**Finding the biaxial strain in the (100) plane that gives PtIrW2 (Pmm2) a chosen density**

We seek the biaxial strain in the (100) plane at which PtIrW2 (Pmm2) has a density of 21.175 g/cm³, to within 0.030 g/cm³, and we use PET-MAD-S 1.6 in UPET 0.3.1 to find it. The setting must come from the list -2.25, -1.5, -0.75 and 0 %, as these are the only values at which a run is possible.

The search opens with a run at 0 %. It yields 20.772 g/cm³.

The value so far is too low. Since stretching a crystal usually lowers its density, the next run moves to -0.75 %, which gives 20.982 g/cm³.

A linear estimate from the last two runs places the target near -1.44 %. We run at -1.5 %, the closest available setting, and obtain 21.183 g/cm³.

This lies within the tolerance, and the search ends after three runs.